**Setting the biaxial strain in the (001) plane for a target density in Rb2Se2SN2O3 (Pm)**

The task is to find the biaxial strain in the (001) plane at which Rb2Se2SN2O3 (Pm) has a density of 2.994 g/cm³, within 0.008 g/cm³. Calculations with PBEsol, run in VASP, provide the answer. The available runs cover -0.8, 0, +0.8 and +1.6 % and nothing in between.

We start at 0 % and obtain 3.051 g/cm³.

So far the result is too high, and stretching a crystal usually lowers its density. That points the search toward +0.8 %, where the value becomes 3.012 g/cm³.

The value moved toward the target without reaching it. Going further on, to +1.6 %, gives 2.974 g/cm³.

No setting reaches the target of 2.994 g/cm³. It lies between the results for the neighbouring settings +0.8 % and +1.6 %, but neither is within the tolerance. The closer of the two is +0.8 %, with 3.012 g/cm³, and a straight line between the two results meets the target at about +1.18 %.